Tuning the volume per atom of ZnCuSeS (P3m1) by biaxial strain in the (10-10) plane

Goal: find the biaxial strain in the (10-10) plane at which the volume per atom of ZnCuSeS (P3m1) reaches 20.54 Å³, within 0.03 Å³. Calculated with SevenNet-l3i5 in SevenNet. Settings are limited to -2, -1, 0, +1 and +2 %. Other values cannot be run.

First run at 0 %: 20.39 Å³. +1 % is next, because stretching a crystal usually gives it more volume and the value so far is too low. It gives 20.54 Å³. This is within the tolerance of the target. The search ends.